Exercise: screening films with (10-10) faces by electron affinity

Calculations with PBEsol in GPAW 26.7.0, one candidate at a time, are used to find which of 13 films with (10-10) faces has an electron affinity of 4.26 eV, within 0.10 eV.

From earlier calculations we already know the band gap of every candidate. These values are collected in the following table.

```
candidate             crystal structure                   film  band gap (eV)
NaS(10-10)                        P-62m                  4.4 Å            1.0
SnPb2Te2Se(10-10)                 P-3m1                  7.7 Å            0.5
SiO2(10-10)                           –  7 Å, O at the surface            2.2
K2GeF6(10-10)                     P-3m1                  4.9 Å            5.9
SiGe3(10-10)                     P6_3mc       13.7 Å, H-capped            0.6
Al3In3SbAs3P2(10-10)               P31m                 12.4 Å            1.1
BaCa2F6(10-10)                    P-3m1                  3.5 Å            5.9
KTlCl2(10-10)                     P-3m1                  7.5 Å            3.7
LiBr(10-10)                    wurtzite                  7.2 Å            5.0
LuF3(10-10)                       P-3m1                 13.4 Å            6.6
Ga6SbAs5(10-10)                    P31m                 12.1 Å            1.0
BN(10-10)                      wurtzite                 13.2 Å            3.8
HgTe(10-10)                    wurtzite                 15.9 Å            0.2
```

Since earlier results for films with (10-10) faces show the electron affinity mostly falling as the band gap rises, we choose candidates with this in mind.

For the first candidate, BN(10-10), we obtain an electron affinity of 2.72 eV. Since the value is too low, we look for a smaller band gap. NaS(10-10), at 1.0 eV, gives 2.41 eV. The result for NaS(10-10) moved away from the target, against the rule of thumb. So the band gap is not all that counts, and we continue. We are below the target, so we move to HgTe(10-10), with a smaller band gap of 0.2 eV. Its result is 4.63 eV. The linear estimate from the last two results is a band gap of about 0.3 eV. We take SnPb2Te2Se(10-10), whose band gap of 0.5 eV is nearest, and obtain 4.27 eV. That matches the target of 4.26 eV, and the search is complete.